**Finding the pressure at which Sr2HfTiO6 (P4/mmm) reaches a target change in volume per atom**

I search for the pressure that brings the change in volume per atom of Sr2HfTiO6 (P4/mmm) to -3.219 % ± 0.100 %, calculating with optB88-vdW in SIESTA. Available settings: 1.5, 3, 4.5 and 6 GPa. Calculations at other settings are not possible.

At 1.5 GPa, the result is -0.869 %. My first run used the setting at one end of the range, and its result came out too high. That leaves only settings on one side, so I ran 3 GPa next, which gives -1.683 %. Fitting a straight line to the last two runs, I expect the target near 5.8 GPa. The run at 6 GPa, the nearest option, gives -3.213 %. That is within the tolerance, so the search ends here.

Below are the runs described above, listed from first to last.

\begin{tabular}{lr}
\hline
pressure (GPa) & change in volume (\%) \\
\hline
1.5 & -0.869 \\
3 & -1.683 \\
6 & -3.213 \\
\hline
\end{tabular}